## Searching films that contain germanium for a given ionisation energy

Among 10 films that contain germanium we look for a crystal whose ionisation energy is 5.079 eV to within 0.080 eV. Each candidate is calculated separately with r2SCAN, using GPAW. All calculations used structures previously relaxed with PBEsol. Earlier calculations give the following values of band gap for the candidates.

| candidate | crystal structure | film | band gap (eV) |
|---|---|---|---|
| SiGe2Sn(11-20) | R3m | 4.1 Å, H-capped | 2.2 |
| Si2Ge5C(11-20) | P3m1 | 7.5 Å | 0.6 |
| Cu2GeS3(010) | Cc | 11.1 Å | 0.6 |
| Ge5Sn(010) | Imm2 | 18.5 Å, H-capped | 0.4 |
| SiGeSn2(11-20) | R3m | 8.6 Å, H-capped | 1.3 |
| Ge3Pb2Te5(11-20) | – | 10 Å, Pb at the surface | 0.3 |
| CdGeAs2(110) | I-42d | 12.6 Å | 0.8 |
| Si3GeBr(010) | – | 13 Å, H-capped, Br at the surface | 0.7 |
| TiGeO4(100) | Cmmm | 9.6 Å | 1.5 |
| GeSe2(110) | I-42d | 14.3 Å | 1.6 |

For films that contain germanium, earlier results indicate that a larger band gap mostly goes with a higher ionisation energy. The search uses this relation.

The calculation for GeSe2(110), the first candidate, gives an ionisation energy of 6.361 eV. A candidate with a smaller band gap should bring the value down. The next one is CdGeAs2(110), whose band gap is 0.8 eV, and it gives 5.212 eV. A linear estimate places the target near a band gap of 0.7 eV. The next candidate is Si3GeBr(010) (0.7 eV), the closest of those remaining, with a result of 5.501 eV. The rule of thumb fails for Si3GeBr(010), whose result moved away from the target. The band gap is a guide, not a complete description, and further candidates are needed. Since the value exceeds the target, we turn to a crystal with a smaller band gap, Ge5Sn(010) (0.4 eV). Its result is 4.286 eV. The last value is too low. Choosing a larger band gap leads to Si2Ge5C(11-20), with a band gap of 0.6 eV, which gives 5.096 eV. Since this value is within the tolerance of the target, the crystal is the one sought, found after five runs.